# Finding the biaxial strain in the (001) plane that gives GeO2 (rutile) a target band gap

To find the biaxial strain in the (001) plane that brings the band gap of GeO2 (rutile) to 1.78 eV (within 0.02 eV), I ran a series of PBEsol calculations in Quantum ESPRESSO. Keep in mind that I can only compute at -1.5, 0, +1.5 and +3 %.

First I tried 0 %. That gives 1.61 eV. That falls short of the target. With only one run the direction is unknown, so I checked +1.5 %, which gives 1.48 eV.

From a linear estimate on the last two runs, the target should be at about -2.0 %. I went with -1.5 %, the nearest option, and it gives 1.77 eV. That falls inside the tolerance, and the search took three runs in total.